The task: find one of 9 crystals of space group R-3c whose band gap is 5.6 eV, within 0.2 eV. We calculate candidates one by one with rSCAN in VASP.

For all candidates the mean atomic mass is known in advance. Here it is:

```json
[
  {"candidate": "CaGeO3", "mean atomic mass (u)": 32},
  {"candidate": "Zr3C", "mean atomic mass (u)": 71},
  {"candidate": "CaCO3", "mean atomic mass (u)": 20},
  {"candidate": "Zr3N", "mean atomic mass (u)": 72},
  {"candidate": "CdSiO3", "mean atomic mass (u)": 38},
  {"candidate": "Zr3O", "mean atomic mass (u)": 72},
  {"candidate": "CdGeO3", "mean atomic mass (u)": 47},
  {"candidate": "MgCO3", "mean atomic mass (u)": 17},
  {"candidate": "Al2O3", "mean atomic mass (u)": 20}
]
```

The choice follows a trend from earlier results for crystals of space group R-3c: a higher mean atomic mass mostly comes with a smaller band gap.

1. The first candidate is CdGeO3. Its band gap comes out as 1.8 eV.
2. Below the target. Next comes MgCO3, with a lower mean atomic mass of 17 u. It gives 5.7 eV.

So this crystal is the one we want. The search ends.